The task is to find which of 9 crystals that contain cadmium reaches a maximum atomic spin moment of 0.8 μB ±0.2 μB. Candidates are run one by one with PBE in the unnamed code. Earlier calculations give the mean nearest-neighbour distance of each candidate:

| candidate | structure | mean nearest-neighbour distance (Å) |
|---|---|---|
| CdCu2GeO4 | P-3m1 | 1.901 |
| MnCdCu4Sn2S8 | Amm2 | 2.361 |
| ZnCdCu2F8 | Cccm | 1.980 |
| MnCdTe2 | Pmmm | 2.979 |
| CdNi3Ge4S8 | Pm | 2.270 |
| CaCdCoAs2 | I-4m2 | 2.740 |
| GdCdHgPt | F-43m | 3.049 |
| MnCdTe2 | R3m | 2.771 |
| V3Cd8Pd | P4/mmm | 2.975 |

For crystals that contain cadmium, previous calculations show mean nearest-neighbour distance and maximum atomic spin moment mostly rising together: a larger mean nearest-neighbour distance, a larger maximum atomic spin moment. The choice follows from that. The first candidate is GdCdHgPt, with a maximum atomic spin moment of 7.0 μB. Since the value is too high, the next candidate is CdCu2GeO4, whose mean nearest-neighbour distance is smaller (1.901 Å). Result: 0.2 μB. A linear estimate from the last two points gives a mean nearest-neighbour distance of about 2.002 Å. ZnCdCu2F8 (1.980 Å) is nearest and gives 0.7 μB. That is the one, so no further candidates need to be checked.